## Finding the biaxial strain in the (001) plane that gives ZrC (rock salt) a chosen mean nearest-neighbour distance

The aim is a mean nearest-neighbour distance of 2.316 Å for ZrC (rock salt), within 0.001 Å, and the setting to vary is the biaxial strain in the (001) plane. Each run is a PBEsol calculation in the unnamed code. Keep in mind that the only settings I am able to compute are 0, +0.75, +1.5 and +2.25 %.

The first run, at 0 %, gives 2.334 Å. My first run used a setting at one end of the range, and the value came out too high. That leaves settings on one side only, so I try +0.75 % next, which gives 2.327 Å.

A straight line through the last two runs reaches the target at about +1.93 %. The nearest setting available is +2.25 %, which gives 2.313 Å. With the target somewhere between the results at +0.75 % and +2.25 %, I choose +1.5 % next. There I get 2.320 Å. I end the search without a match. Settings +1.5 % and +2.25 % bracket 2.316 Å, yet both miss it by more than the tolerance. I report +2.25 %, the closer one, with 2.313 Å, and note that linear interpolation puts the target near +1.93 %.